**Finding the biaxial strain in the (001) plane at which Fe6Co5Ni (Cmmm) reaches a target volume per atom**

For Fe6Co5Ni (Cmmm), I determine with EAM calculations in LAMMPS 22 Jul 2025 the biaxial strain in the (001) plane at which the volume per atom comes to 11.421 Å³ within 0.005 Å³. Calculations were feasible at -1, -0.5, 0, +0.5 and +1 % and at no other setting.

At 0 %, the first calculation yields 11.397 Å³. At this point my result was too low. It is known that stretching a crystal usually gives it more volume, so the next setting I chose was +0.5 %, and it yielded 11.421 Å³. This matches the target of 11.421 Å³ within the tolerance, so I stopped the search after two runs.